Calculations with r2SCAN, performed in VASP 6.6.1, were used to establish at which biaxial strain in the (001) plane the density of BaCaF4 (P4/mmm) came to 4.11 g/cm³ within a tolerance of 0.01 g/cm³. The calculations were restricted to 0, +1, +2 and +3 %, and no other settings were available.

A first calculation was carried out at 0 % and gave 4.25 g/cm³.

The current value was too high, and because stretching a crystal usually lowers its density, the search turned to the side this implied. At +2 % the result was 4.15 g/cm³.

Drawing a straight line through the two most recent results gave an estimate of about +2.8 %. At +3 %, the nearest setting available, the value was 4.09 g/cm³.

No available setting met the tolerance. The target, 4.11 g/cm³, fell between the results at +2 % and +3 %, and of these +3 % came nearest, giving 4.09 g/cm³. Linear interpolation between them suggested a setting of about +2.7 %.